The target is a lattice parameter c of 5.950 Å for HfSiO4 (I4_1/amd). A deviation of up to 0.003 Å is acceptable. We change the pressure and calculate with PBEsol in Quantum ESPRESSO 7.5. Only the following settings can be chosen for a run: 0, 3, 6 and 12 GPa.

At 6 GPa, the first calculation yields 5.930 Å. The current value is too low. Here the physics helps, since pressure usually shortens the lattice parameters. The next setting is therefore 0 GPa. It gives 5.965 Å.

A straight line through the two latest points crosses the target at roughly 2.6 GPa. So we go to 3 GPa, the nearest setting. This gives 5.948 Å. We have hit the target within the tolerance. The search is over.